# A search among crystals of space group Cm for a chosen bulk modulus

My question here is which of 11 crystals of space group Cm reaches a bulk modulus of 49.04 GPa, with a tolerance of 3.00 GPa. I answered it by calculating candidates one after another with MACE-MPA-0+D3(BJ) in MACE 0.3.16. From earlier calculations, the mean nearest-neighbour distance of each candidate is already known. I list these values in the following table.

```
candidate    mean nearest-neighbour distance (Å)
AlGa5As6                                   2.453
Zn5Te3Se2                                  2.515
AlGa2In3Sb6                                2.707
Y2Bi2Te3Se3                                2.932
Bi3SbTe5Se                                 3.023
LaLu5Sc2O12                                2.122
HfTi2Pb3O9                                 2.031
Ga4TeSeS2                                  2.431
As2Se2S                                    2.468
Ga4Se3S                                    2.415
ZnBe3Te2SeS                                2.266
```

Among crystals of space group Cm, a larger mean nearest-neighbour distance has mostly gone together with a lower bulk modulus in earlier results, and I let this guide my choice.

1. I began with AlGa5As6, for which the bulk modulus comes out as 76.56 GPa.
2. This is too high, so I turned to a crystal with a larger mean nearest-neighbour distance: AlGa2In3Sb6, whose mean nearest-neighbour distance is 2.707 Å. It gives 49.02 GPa.

That matches the target of 49.04 GPa, and the search among the crystals is complete.